Among 12 crystals that contain vanadium, we want the one whose formation energy lies within 0.050 eV/atom of -0.317 eV/atom. We calculate the formation energy for one candidate at a time with AM05, using Quantum ESPRESSO.

The volumes per atom of the candidates, known from earlier calculations, are as follows:

```
candidate,structure,volume per atom (Å³)
VFeP,half-Heusler,12.205
VRuSb,half-Heusler,17.696
Sr2VReO6,Fm-3m,11.694
TaV2,cubic Laves,14.580
NbVMo2,P4/mmm,15.175
NbVC2,P-6m2,11.711
VFeBi,half-Heusler,16.662
VC,rock salt,8.694
ZrVC2,P-6m2,12.718
Sr2VReS6,Fm-3m,20.102
Nb3VN4,P-6m2,9.913
VOsSb,half-Heusler,18.073
```

We rely on a trend seen earlier for crystals that contain vanadium: where the volume per atom is larger, the formation energy is mostly higher as well. This helps decide which candidate comes next. Starting with VC, we obtain -0.528 eV/atom. The result falls short, so we pick Nb3VN4, with a larger volume per atom of 9.913 Å³. Its result is -1.194 eV/atom. The result for Nb3VN4 moved away from the target, against the rule of thumb, so volume per atom is not all that counts. The search continues. Since the value is too low, the next choice is NbVMo2, whose volume per atom of 15.175 Å³ is larger. It yields -0.084 eV/atom. A straight line through the last two results suggests a volume per atom near 14.070 Å³. TaV2, at 14.580 Å³, is the nearest remaining candidate and yields -0.111 eV/atom. Since the value is too high, the next choice is VFeP, whose volume per atom of 12.205 Å³ is smaller. It yields -0.792 eV/atom. The last two results, joined by a straight line, indicate a volume per atom of about 13.862 Å³. The next candidate is therefore ZrVC2, whose volume per atom of 12.718 Å³ is closest, and the calculation gives -0.293 eV/atom. This crystal falls within the tolerance of the target, so the search ends with it.